Search for a specific band gap among crystals that contain oxygen

The question is which of 10 crystals that contain oxygen has a band gap of 5.430 eV, within 0.200 eV. The band gap was calculated for one candidate at a time, with r2SCAN in the unnamed plane-wave code.

For each candidate, the mean nearest-neighbour distance from earlier calculations is as follows.

```
candidate  structure  mean nearest-neighbour distance (Å)
Lu4O           Pm-3m                                 2.59
LuMoO4          Cmmm                                 1.99
CdTiO3           R-3                                 1.95
BaNi3O4         Cmmm                                 1.97
ZnSnO2         P-6m2                                 2.20
AlAsO4           I-4                                 1.69
CaLi2SiO4      I-42m                                 1.81
YAl2InO6          Cm                                 1.94
Ti3Pb2O8        C2/m                                 2.00
La2ScInO6        R-3                                 2.15
```

Among crystals that contain oxygen, a larger mean nearest-neighbour distance has generally gone together with a smaller band gap in earlier results. The selection here is guided accordingly. For the first candidate, La2ScInO6, the band gap comes out as 4.888 eV. The value is too low. Moving to a smaller mean nearest-neighbour distance, the next candidate was Ti3Pb2O8, with 2.00 Å, and it gave 2.001 eV. Contrary to the expected trend, Ti3Pb2O8 took the result further from the target. The mean nearest-neighbour distance alone does not decide the outcome. Since the result is below the target, I chose a crystal with a smaller mean nearest-neighbour distance, namely AlAsO4 (1.69 Å), which gave 5.366 eV. This crystal is accordingly the one that was being looked for, and no further candidates need to be examined.